For Sb2TeSe2 (R-3m) we set out to find the pressure at which its lattice parameter c reaches 29.100 Å, within 0.050 Å, by calculation with optB88-vdW in VASP 6.6.1. The set of settings we were able to run comprises 0, 0.5, 1 and 2 GPa and nothing else.

We began at 0 GPa and obtained 29.224 Å. Since pressure usually shortens the lattice parameters, and the value found so far was too high, the search shifted to 1 GPa, where the result was 28.814 Å. Drawing a straight line through the two most recent results puts the target near 0.30 GPa. We therefore chose 0.5 GPa, which is as close as the settings allow, and found 28.995 Å. The search ended without a setting that meets the tolerance. The target of 29.100 Å lies between the results for the neighbouring settings 0 GPa and 0.5 GPa, but neither comes close enough, and the nearer of the two is 0.5 GPa with 28.995 Å. A straight line between the two results reaches the target at about 0.27 GPa.

The runs discussed in this report are summarised below, arranged in the order in which they were performed.

```
pressure (GPa)   c (Å)
0               29.224
1               28.814
0.5             28.995
```